### The density of states near the Fermi level of crystals of space group P4/mmm that contain fluorine: a screening for a specified value

The question is which of 12 crystals of space group P4/mmm that contain fluorine has a density of states near the Fermi level of 0.525 states/eV per atom, within 0.020 states/eV per atom. The density of states near the Fermi level is calculated for one candidate at a time with PBE in CP2K.

The table below lists the mean nearest-neighbour distance of each candidate, as obtained in earlier calculations.

| candidate | mean nearest-neighbour distance (Å) |
|---|---|
| NbOF2 | 2.0014 |
| TlH2F | 2.0270 |
| RbWN2F | 2.1971 |
| GaH2F | 1.7912 |
| RbWAs2F | 2.5623 |
| KWN2F | 2.1702 |
| InH2F | 1.9738 |
| NbSF2 | 2.1357 |
| NbSeF2 | 2.1704 |
| CsWN2F | 2.2381 |
| NbTeF2 | 2.2269 |
| RbWP2F | 2.5232 |

Earlier results for crystals of space group P4/mmm that contain fluorine show that those with a larger mean nearest-neighbour distance mostly have a higher density of states near the Fermi level. This guides the choice of candidates.

The first crystal taken up is RbWAs2F, and its density of states near the Fermi level is found to be 0.573 states/eV per atom. Because the result lies above the target, the choice falls on a crystal with a smaller mean nearest-neighbour distance, namely RbWP2F (2.5232 Å). The calculated value is 0.545 states/eV per atom. With this result inside the tolerance, the search identifies this crystal as the one sought.